Using SIESTA 5.4.2 with WC, we screen 13 films that contain indium one by one for an electron affinity of 4.16 eV within 0.06 eV.

Previously calculated band gaps of the candidates are given below.

```
candidate       crystal structure                     film  band gap (eV)
GaIn2P3(100)                I-4m2                    6.1 Å           0.38
InBi(110)             zinc blende                    9.7 Å           0.25
CuInS2(110)                 I-42d                    5.9 Å           1.01
AlGaInN3(100)                   –  10 Å, Ga at the surface           1.10
InBP2(11-20)                  R3m                    3.7 Å           1.25
AlInSbN(11-20)               P3m1                    3.9 Å           1.51
ScAlInN3(100)                   –  10 Å, Sc at the surface           1.64
AlInAs2(11-20)                R3m                    8.4 Å           1.20
AlIn2N3(100)                    –  10 Å, In at the surface           0.90
AgInTe2(11-20)                R3m                    9.3 Å           0.70
AlInSbN3(100)                   –  10 Å, Sb at the surface           1.92
In2PN(11-20)                 P3m1                    7.8 Å           0.74
In2SbAs(11-20)                R3m                    8.9 Å           0.78
```

Among films that contain indium, a larger band gap has mostly gone with a smaller electron affinity in earlier results, and this guides the search.

1. First, CuInS2(110) is calculated: 4.27 eV.
2. The value is too high. AlGaInN3(100), with a larger band gap (1.10 eV), gives 4.48 eV.
3. Contrary to the rule of thumb, AlGaInN3(100) moved the result away from the target. The band gap alone does not decide, and the search goes on. To lower the result, the next candidate has a larger band gap: InBP2(11-20) at 1.25 eV, yielding 4.17 eV.

This crystal meets the target of 4.16 eV, ending the search after three runs.